This entry tracks a search for the biaxial strain in the (0001) plane that brings the density of Pb2SeS (R-3m) to 7.654 g/cm³, within 0.020 g/cm³, using PBE calculations in VASP. Bear in mind that we can only look at 0, +1.5, +3 and +4.5 %, since those are the settings for which runs can be done here.

At +4.5 %, the starting point, the result is 7.343 g/cm³. The value so far is too low. Since stretching a crystal usually lowers its density, the next setting to try is +1.5 %, which gives 7.541 g/cm³. From the last two runs, a linear estimate places the target at about −0.2 %. At 0 %, the closest available setting, the result is 7.644 g/cm³. The search is finished: the result lies within the tolerance, reached in three runs.